The task is to find, among 12 crystals of space group I4/mmm, a crystal with a band gap of 0.977 eV, within 0.100 eV. Candidates are calculated one at a time with r2SCAN in VASP 6.6.1. Previously calculated values of formation energy are as follows.

| candidate | formation energy (eV/atom) |
|---|---|
| Ba2Sr2P2O | −1.8057 |
| Ag5Hg4 | 0.0464 |
| Li2Ta2CdO7 | −2.6105 |
| Na3ScI4F2 | −2.1097 |
| Sc3InN4 | −1.6156 |
| CaTa2Bi2O9 | −2.5858 |
| ZnPb2Te2Se | −0.4008 |
| Zr2TiO6 | −3.4927 |
| ThNi2Ge2 | −0.7348 |
| YC2 | −0.4518 |
| AgTeSe2 | 0.0100 |
| YCu2Si2 | −0.6370 |

In earlier results for crystals of space group I4/mmm, the band gap is mostly smaller when the formation energy is higher. This relation is used to select the next candidate. The search starts with AgTeSe2, which gives 0.000 eV. With the result too low, the search turns to a lower formation energy. ThNi2Ge2, with −0.7348 eV/atom, gives 0.000 eV. The result is too low. The next candidate, Sc3InN4, has a lower formation energy (−1.6156 eV/atom) and gives 0.998 eV. The result agrees with the target of 0.977 eV within the tolerance. The search ends with this crystal.